To find which of 11 crystals of three elements reaches a maximum zone-centre phonon frequency without LO shift of 982 cm⁻¹ (within 30 cm⁻¹), I ran r2SCAN in the unnamed plane-wave code on one candidate after another. The table below lists the mean nearest-neighbour distance of every candidate, as known from earlier calculations.

| candidate | structure | mean nearest-neighbour distance (Å) |
|---|---|---|
| Li2SnF6 | P321 | 1.961 |
| RbReO4 | I4_1/a | 1.927 |
| Ga4AsP3 | R3m | 2.369 |
| CaSO4 | Cmcm | 1.624 |
| ScPO4 | I4_1/amd | 1.641 |
| Y3InN | Pm-3m | 2.604 |
| GaIn3N4 | P3m1 | 2.074 |
| InCuSe2 | I-42d | 2.472 |
| MgZn2O3 | P3m1 | 1.970 |
| SiGeO4 | F-43m | 1.621 |
| TiSiC2 | P-4m2 | 1.941 |

Earlier results for crystals of three elements suggest that the maximum zone-centre phonon frequency without LO shift is mostly lower when the mean nearest-neighbour distance is larger. That guided my choice.

1. For SiGeO4, my first candidate, the maximum zone-centre phonon frequency without LO shift is 1172 cm⁻¹.
2. Since the value is too high, the next choice is RbReO4, whose mean nearest-neighbour distance is larger at 1.927 Å. The result is 1000 cm⁻¹.

So this is the crystal I was looking for.